### Adjustment of strain along [11-20] under uniaxial stress to meet a minimum direct gap specification for Ga4TeSe3 (P3m1)

This memo reports a search for the strain along [11-20] under uniaxial stress at which Ga4TeSe3 (P3m1) has a minimum direct gap of 0.551 eV, to within 0.010 eV. All runs use GLLB-SC in GPAW. Prior to the calculations, each structure was relaxed with rVV10. Only the following settings can be checked: 0, +0.75, +1.5 and +2.25 %.

At +1.5 %, the starting point, the result is 0.626 eV. Too high. With only one point the direction is unclear, so 0 % was tried next, giving 0.779 eV. From the last two points, a linear estimate places the target at about +2.24 %. The run at +2.25 %, the closest setting, returns 0.552 eV. That is within tolerance of the target, so the search stops here.

Each run discussed so far appears in the following table, listed in the order it was made.

```
strain (%)  minimum direct gap (eV)
1.5                           0.626
0                             0.779
2.25                          0.552
```